**Finding a crystal with a chosen ionisation energy among films with (11-20) faces**

Among 13 films with (11-20) faces, we search for one whose ionisation energy is 5.62 eV within 0.07 eV. The candidates are calculated one by one with PBE+D4, using VASP. The crystal structures had been relaxed with PBEsol before these calculations. Earlier calculations provide the band gap of every candidate, as summarized in the following table.

```
candidate              crystal structure                    film  band gap (eV)
Ca2BrN(11-20)                       R-3m                   3.7 Å          1.066
GaInAsP(11-20)                      P3m1                   8.1 Å          1.461
GaAlAs2(11-20)                      P3m1                   8.0 Å          1.432
AlBBiAs(11-20)                       R3m                   3.9 Å          1.069
SrAl2Si2(11-20)                    P-3m1                   4.2 Å          0.700
KCaCO3F(11-20)                         –   8 Å, O at the surface          3.916
MgCdSeS(11-20)                       R3m                   4.2 Å          2.636
MgCdTe2(11-20)                       R3m                   4.6 Å          2.419
KNaI2(11-20)                        R-3m                   9.4 Å          3.453
CaAl2Si2(11-20)                    P-3m1                   8.3 Å          0.387
GaAs(11-20)                     wurtzite                   6.0 Å          0.841
K3Ca3Se2C3O7F3(11-20)                  –  8 Å, Se at the surface          2.797
K3Ca3C3S2O7F3(11-20)                   –   8 Å, S at the surface          3.390
```

Earlier results for films with (11-20) faces show that those with a larger band gap mostly also have a higher ionisation energy. We used this to guide the choice of candidates.

1. Our first candidate, GaInAsP(11-20), gives an ionisation energy of 5.20 eV.
2. The last result falls short, so we go to MgCdTe2(11-20), where the band gap is larger (2.419 eV). The calculation gives 5.62 eV.

This crystal is the one the search was after. Finding it took two runs in total.